This section looks for the pressure that brings the band gap of CuBSe2 (I-42d) to 1.131 eV within 0.010 eV. Each run is a PBEsol calculation in GPAW 26.7.0. You can pick from 0, 3, 6 and 12 GPa, and no other settings are possible for the runs.

Starting at 6 GPa, we obtain 1.240 eV. Since the value is too high and one run gives no direction, we try 12 GPa next, which gives 1.128 eV. That is close enough to 1.131 eV, and the search ends after two runs.